## The biaxial strain in the (001) plane that brings Mg2HgTe2Se (I-4m2) to a chosen mean nearest-neighbour distance

At what biaxial strain in the (001) plane does the mean nearest-neighbour distance of Mg2HgTe2Se (I-4m2) reach 2.751 Å, within 0.001 Å? Calculations with PBE in Quantum ESPRESSO answer the question. Runs were possible at a fixed set of values, namely 0, +1.2, +2.4 and +3.6 %.

The search begins at 0 %, which gives 2.733 Å. A known effect guides the next step: stretching a crystal usually moves its atoms apart. The value so far is too low. So the search moves to +2.4 %. That run gives 2.747 Å.

By a linear estimate, the target lies near +3.1 %. The next run uses the closest setting, +3.6 %. It returns 2.753 Å. Here the search comes up empty. The target of 2.751 Å falls between the results of the neighbouring settings +2.4 % and +3.6 %. Neither one is close enough. +3.6 % comes nearest, with 2.753 Å. Interpolating in a straight line suggests the target would be reached at about +3.2 %.